Goal: find, among 8 crystals of space group C2/m, a crystal whose density is 4.72 g/cm³ give or take 0.10 g/cm³. Method: rev-vdW-DF2, code: CP2K 2026.2, one crystal per run.

Each candidate's mean atomic mass is known in advance and given below.

\begin{tabular}{lr}
\hline
candidate & mean atomic mass (u) \\
\hline
PtMoTe4 & 133.57 \\
CdPbS2 & 95.93 \\
TiTa3C2 & 102.46 \\
HfPtSe4 & 114.91 \\
ZrHf3S8 & 73.60 \\
InSe & 96.90 \\
AlWS4 & 56.51 \\
TiSeS & 52.97 \\
\hline
\end{tabular}

A useful guide for crystals of space group C2/m: in earlier results, a higher mean atomic mass mostly came with a higher density. We choose candidates with this in mind.

First up is ZrHf3S8, with a result of 5.65 g/cm³.

To bring the value down we choose a lower mean atomic mass: AlWS4 has 56.51 u and gives 5.10 g/cm³.

A straight line through the last two results puts the target at a mean atomic mass of about 44.70 u. Of the candidates left, TiSeS comes nearest (52.97 u), and it gives 4.29 g/cm³.

Closing this search with no result. The mean atomic mass we need lies between 52.97 u and 56.51 u, judging from the results and from the rule we used to choose candidates. There is no candidate left untried in that range. Our best result was 5.10 g/cm³, obtained for AlWS4.